# Films that contain tin screened by ionisation energy

Here 9 films that contain tin are searched for an ionisation energy of 5.673 eV, within 0.060 eV. LDA runs in GPAW 26.7.0 take them one after another. The crystal structures were relaxed beforehand with PBEsol. Candidates and their band gap, from earlier calculations:

| candidate | crystal structure | film | band gap (eV) |
|---|---|---|---|
| GeSnO4(001) | P2_1/c | 10.2 Å | 0.791 |
| HfSnS3(010) | Pnma | 5.5 Å | 1.516 |
| Mg2Sn(110) | antifluorite | 9.5 Å | 0.281 |
| MgSnO2(010) | P2_1/m | 7.0 Å | 1.695 |
| Hf3Sn3S10O2(110) | – | 8 Å, O at the surface | 0.694 |
| Sn2TeS(010) | Cm | 4.3 Å | 1.078 |
| Si6SnC(11-20) | R3m | 3.7 Å | 0.180 |
| GeSnTe2(010) | Cm | 6.4 Å | 0.402 |
| SnF2(001) | P4_12_12 | 12.4 Å | 3.546 |

Among films that contain tin, those with a larger band gap mostly have a higher ionisation energy, according to earlier results. The choice follows that. To begin, Si6SnC(11-20) was calculated. It gives 4.806 eV. To bring the value up, the next candidate has a larger band gap: Sn2TeS(010) (1.078 eV). It returns 4.843 eV. Too low. A crystal with a larger band gap comes next: MgSnO2(010), at 1.695 eV. It gives 4.908 eV. The last result is below the target, so the search moves to a larger band gap. SnF2(001), with 3.546 eV, gives 5.699 eV. With this result, the crystal sought is identified.